Formation energy among crystals of three elements

The candidates are 12 crystals of three elements. The goal is a formation energy of -3.361 eV/atom, within 0.100 eV/atom. We calculate the formation energy of one candidate after another, with PBEsol in VASP. Earlier calculations provide the mean nearest-neighbour distance. The table shows it for each candidate.

\begin{tabular}{lr}
\hline
candidate & mean nearest-neighbour distance (Å) \\
\hline
ScGaAs2 (P3m1) & 2.51 \\
Li4NF (I4\_1/a) & 1.92 \\
Pb2OF5 (C2/m) & 2.11 \\
TiPt7Si8 (Pm) & 2.43 \\
InHgO2 (P6\_3/mmc) & 2.21 \\
PtSn3S8 (R-3m) & 2.46 \\
HfTiO4 (I4\_1/amd) & 1.85 \\
Zr3WSi2 (Fmm2) & 2.67 \\
Zr3GeO8 (R-3m) & 2.12 \\
Pb3SeS2 (Immm) & 2.96 \\
Mg2AgPt (P4/mmm) & 2.75 \\
Zn8SeS7 (P3m1) & 2.33 \\
\hline
\end{tabular}

Earlier results for crystals of three elements show that a larger mean nearest-neighbour distance mostly goes with a higher formation energy. We use this to choose. We begin with Pb3SeS2 and get -0.542 eV/atom. Above the target. The next candidate, Li4NF, has a smaller mean nearest-neighbour distance of 1.92 Å. It gives -1.252 eV/atom. That is too high. So a crystal with a smaller mean nearest-neighbour distance is next: HfTiO4, with 1.85 Å. It gives -3.312 eV/atom. The result meets -3.361 eV/atom. This is the crystal we sought, found after three runs.